**Adjustment of biaxial strain in its plane to set the mean nearest-neighbour distance of WMoS4 (single layer)**

The mean nearest-neighbour distance of WMoS4 (single layer) was to be brought to 2.421 Å, within 0.001 Å, by choice of the biaxial strain in its plane. The runs used PBE in GPAW 26.7.0. The set of settings was fixed in advance at -2, -1, 0, +1 and +2 %, so runs could be made at these values only.

A first run at 0 % gave 2.414 Å. The result up to this point was too low, and stretching a crystal usually moves its atoms apart. The search therefore went on with +1 %, which gave 2.421 Å. This was within the tolerance, and the search ended after two runs.